Dependence of the volume per atom of YSc2InN4 (I-4m2) on biaxial strain in the (001) plane

The search described here concerns the biaxial strain in the (001) plane at which the volume per atom of YSc2InN4 (I-4m2) attains 12.70 Å³, allowing a deviation of 0.02 Å³. It relies on calculations with r2SCAN, run in the unnamed plane-wave code. For this purpose, computations are limited to the values -0.75, 0, +0.75 and +1.5 %.

The search begins at 0 %, where the result is 12.57 Å³.
The result so far is too low. The relation that stretching a crystal usually gives it more volume determines the side on which the search continues, and the calculation at +1.5 % yields 12.82 Å³.
A straight line fitted to the last two values meets the target at approximately +0.78 %. The run at +0.75 %, the setting closest to this estimate, returns 12.69 Å³.
The value falls within the accepted tolerance, which brings the search to an end after three runs.